The aim was to find which of 16 crystals of space group Imm2 has a longitudinal speed of sound of 3.0 km/s to within 0.2 km/s. Candidates were calculated one after another with UPET at the PET-OMat-S level. For each candidate, the mean atomic mass is already known and is given in the table below.

```
candidate    mean atomic mass (u)
Ga3SbAs2                       80
NbWMo2                        117
Si2GeSnC2                      45
GaIn4As3P2                     82
CoNiPtSi6                      53
Cd4HgTe5                      129
Si2Ge3SnN8                     36
TiW3N2                        105
TaNbMoC3                       68
GaIn2Sb2As                    103
TaNbAl2O8                      38
Ga3AsP2                        58
Ti3TaAl8                       45
Ga2In3Sb4As                   105
ZnCdHgTe3                     127
CoNiCu                         60
```

Candidates were selected with the help of earlier results for crystals of space group Imm2, which show that a higher mean atomic mass mostly coincides with a lower longitudinal speed of sound. The search was started with Ga2In3Sb4As, giving 3.6 km/s. A crystal with a higher mean atomic mass was required, since the result was too high. For NbWMo2, with 117 u, the calculation yielded 5.6 km/s. The result for NbWMo2 moved away from the target, contrary to the rule of thumb, which indicates that the mean atomic mass is not the only factor. The search was nevertheless continued. Since the value exceeded the target, Cd4HgTe5, with a higher mean atomic mass of 129 u, was calculated next, yielding 2.9 km/s. Agreement within the tolerance was thereby obtained, and the search among the crystals was ended after three runs.